Which of 13 crystals that contain sulfur comes to a band gap of 1.702 eV, give or take 0.100 eV? To find out, WC calculations in Elk are run for one candidate at a time. The crystal structures used here had been relaxed beforehand with PBEsol.

The mean atomic mass of every candidate is already known and is listed below.

| candidate | structure | mean atomic mass (u) |
|---|---|---|
| NaInS2 | R-3m | 50.48 |
| HgPbSeS | Pmm2 | 129.71 |
| Na2Li2SO | R-3m | 17.99 |
| Ge3TeSeS | P3m1 | 76.09 |
| FeS2 | Pnnm | 39.99 |
| Li2S | antifluorite | 15.31 |
| ZnS | zinc blende | 48.72 |
| MgS | wurtzite | 28.18 |
| InS | rock salt | 73.44 |
| Zn2SeS | P6_3mc | 60.45 |
| Ti3NiS6 | R-3 | 39.47 |
| SnS | rock salt | 75.38 |
| NbAg3S4 | P-43m | 68.09 |

Among crystals that contain sulfur, a higher mean atomic mass has generally gone together with a smaller band gap in earlier results, which helps to decide which candidate to try.

Starting with Li2S, the calculation gives 3.203 eV. To bring the result down, a crystal with a higher mean atomic mass is needed, and Zn2SeS, with a mean atomic mass of 60.45 u, gives 1.411 eV. A linear estimate through the previous two points places the target at a mean atomic mass near 53.12 u. Of the untried candidates, NaInS2 with 50.48 u lies closest and comes out at 1.790 eV. This meets the target of 1.702 eV within the tolerance, so this crystal is the match, after three runs.